The question here is which of 12 crystals of space group C2/c that contain oxygen has a volume per atom of 15.947 Å³ to within 0.200 Å³. We calculate the volume per atom candidate by candidate with rigid-ion Morse, using LAMMPS. The mean atomic mass of each candidate is already available, as the following table shows.

| candidate | mean atomic mass (u) |
|---|---|
| Li2ZrO3 | 25.5 |
| Ge2SnO6 | 40.0 |
| MgGeO3 | 29.0 |
| MgSiO3 | 20.1 |
| Sr2MnO3 | 46.4 |
| CaCoSi2O6 | 25.1 |
| Si2GeO6 | 25.0 |
| CaNiSi2O6 | 25.1 |
| SiGeO4 | 27.5 |
| CaMgSi2O6 | 21.7 |
| CaGeSnO5 | 38.9 |
| Ba2MnO3 | 62.9 |

Earlier results for crystals of space group C2/c that contain oxygen show that those with a higher mean atomic mass mostly have a larger volume per atom, and we use this to guide the choice among them.

We begin with CaMgSi2O6, whose volume per atom comes out at 11.274 Å³.

Being below the target, this calls for a candidate with a higher mean atomic mass. Sr2MnO3, at 46.4 u, gives 16.029 Å³.

This is close enough to 15.947 Å³ to satisfy the tolerance, and we take this crystal as the result.